### Searching crystals that contain selenium for a chosen Young's modulus

Among 11 crystals that contain selenium, we search for one with a Young's modulus of 103 GPa, within 2 GPa, calculating each candidate in turn with r2SCAN in GPAW.

The following table collects the volume per atom of each candidate, as known from earlier calculations.

```json
[
  {"candidate": "Pb3TeSeS (P3m1)", "volume per atom (Å³)": 30.1},
  {"candidate": "MnBeSe2 (P-4m2)", "volume per atom (Å³)": 21.1},
  {"candidate": "PtSe (rock salt)", "volume per atom (Å³)": 18.1},
  {"candidate": "GeSnSe2 (P4/mmm)", "volume per atom (Å³)": 24.7},
  {"candidate": "ZnCd2Te2Se (P3m1)", "volume per atom (Å³)": 30.6},
  {"candidate": "Ga2GeSe (I-42d)", "volume per atom (Å³)": 23.8},
  {"candidate": "LiGa3As2Se2 (P-4m2)", "volume per atom (Å³)": 23.1},
  {"candidate": "Zn2CdSe3 (P3m1)", "volume per atom (Å³)": 24.5},
  {"candidate": "Hg4SeS3 (P-43m)", "volume per atom (Å³)": 27.1},
  {"candidate": "ZnAlSbSe (R3m)", "volume per atom (Å³)": 26.1},
  {"candidate": "Cd2Hg2SeS3 (Pmm2)", "volume per atom (Å³)": 26.7}
]
```

Among crystals that contain selenium, a larger volume per atom mostly goes with a lower Young's modulus, according to earlier results. The search uses this to pick its next candidate.

First up is ZnCd2Te2Se, yielding 47 GPa.

Too low. We turn to LiGa3As2Se2, whose volume per atom is smaller at 23.1 Å³, and obtain 73 GPa.

That is too low, so we pick a crystal with a smaller volume per atom: PtSe, with 18.1 Å³. It gives 104 GPa.

That matches the target of 103 GPa, and the search ends after three runs.